Candidates for a target mean nearest-neighbour distance among crystals with the Heusler structure

Objective: identify which of 11 crystals with the Heusler structure has a mean nearest-neighbour distance of 2.7204 Å, within 0.0300 Å. The mean nearest-neighbour distance is calculated with revPBE in GPAW 26.7.0, one candidate at a time. The table below gives the mean atomic mass of every candidate, which is known beforehand.

| candidate | mean atomic mass (u) |
|---|---|
| MgFeCo2 | 49.5 |
| InFeCo2 | 72.1 |
| VAlFe2 | 47.4 |
| AlRu2Mo | 81.3 |
| AlFe2Mo | 58.7 |
| Y2ZnHg | 110.9 |
| SrCaCd2 | 88.1 |
| TiTaMo2 | 105.2 |
| CdFeCo2 | 71.5 |
| TiTaRu2 | 107.7 |
| TiTaCu2 | 89.0 |

For crystals with the Heusler structure, earlier results show that those with a higher mean atomic mass mostly have a larger mean nearest-neighbour distance. The next candidate is chosen on this basis. InFeCo2 is calculated first. Its mean nearest-neighbour distance is 2.6064 Å. The last value is too low. Moving to a higher mean atomic mass, the next candidate is AlRu2Mo, with 81.3 u. It gives 2.6577 Å. A straight line through the last two results places the target at a mean atomic mass of about 92.5 u. Of the remaining candidates, TiTaCu2 is nearest, at 89.0 u, and gives 2.6993 Å. This crystal is the one sought. The search is complete.